For InS (Pnnm), the question is which thickness of a film with (010) faces brings the mean nearest-neighbour distance to 2.5655 Å, within 0.0050 Å. Runs with PBEsol in GPAW settle it. Only a discrete set of settings can be examined here, namely 5.3, 10.7, 16 and 21.3 Å.

At 16 Å, the starting point, the result is 2.5494 Å. The result falls short of the target. One run cannot show the direction, so we try 21.3 Å as well and obtain 2.5408 Å.

The last step went the wrong way, so the next run is made on the other side, at 10.7 Å. It gives 2.5688 Å. The target of 2.5655 Å is thus met within the tolerance, and the search ends.

For reference, the runs are gathered below in the sequence in which they were performed.

| thickness (Å) | mean nearest-neighbour distance (Å) |
|---|---|
| 16 | 2.5494 |
| 21.3 | 2.5408 |
| 10.7 | 2.5688 |